### Tuning the density of CO2 (P3_221) by pressure

For CO2 (P3_221), we need the pressure at which its density comes to 3.34 g/cm³ within 0.01 g/cm³. We find it with PBE runs in Quantum ESPRESSO. Any run has to use one of 0, 2.5, 5, 7.5 and 10 GPa.

We start at 0 GPa and obtain 3.30 g/cm³. So far the result is too low. Given that pressure raises the density, 2.5 GPa is the natural next step, and it gives 3.34 g/cm³. This lies within the tolerance of the target, so the search ends after two runs.